**Finding a crystal with a chosen Grüneisen parameter among crystals that contain gallium**

The goal is a Grüneisen parameter of 1.703, within 0.050, found among 13 crystals that contain gallium. The Grüneisen parameter of each candidate is calculated in turn with PBEsol in VASP. We have the bulk modulus for all candidates from earlier calculations. They are listed here.

```
candidate  structure  bulk modulus (GPa)
LiGa           Fd-3m                  48
TiGa          P4/mmm                 128
Sc2GaN3       I4/mmm                 210
Cr3Ga          Pm-3n                 241
GaAlAs2        P-4m2                  71
GaBO3           R-3c                 202
AlGa2SbP2       P3m1                  71
YGa             Cmcm                  73
Ga3Sb2As       I-4m2                  56
GaIn2As3       I-4m2                  59
GaAlP2         I-42d                  86
AlGaInSb3       Imm2                  49
Ga3AsP2         Imm2                  79
```

Earlier results for crystals that contain gallium show that those with a higher bulk modulus mostly have a larger Grüneisen parameter. We use this to choose the next candidate.

The first candidate is GaIn2As3. Its Grüneisen parameter comes out at 0.666.

The value falls short, so we pick GaBO3, with a higher bulk modulus of 202 GPa. Its result is 1.222.

That is too low, so next is a crystal with a higher bulk modulus. This is Cr3Ga, at 241 GPa, and it gives 1.694.

This crystal meets the target, and we stop.